We want the shear strain between [110] and [001] at which AlP (zinc blende) has a band gap of 2.160 eV, within 0.010 eV. To find it, runs are made with HSE06 in VASP 6.6.1. All structures had first been relaxed with r2SCAN, and the calculations were then done on them. A run may be requested at 0, +1.5, +3 and +4.5 %, but not at any other setting.

Starting at 0 %, we obtain 2.308 eV.

With the first setting already at the limit of the range and its result too high, every remaining candidate lies on one side. Next in line is +1.5 %, with a result of 2.238 eV.

Drawing a straight line through the last two results, we expect the target at about +3.2 %. The nearest setting we can use is +3 %. It gives 2.154 eV.

The value lies inside the tolerance, so the search finishes with three runs.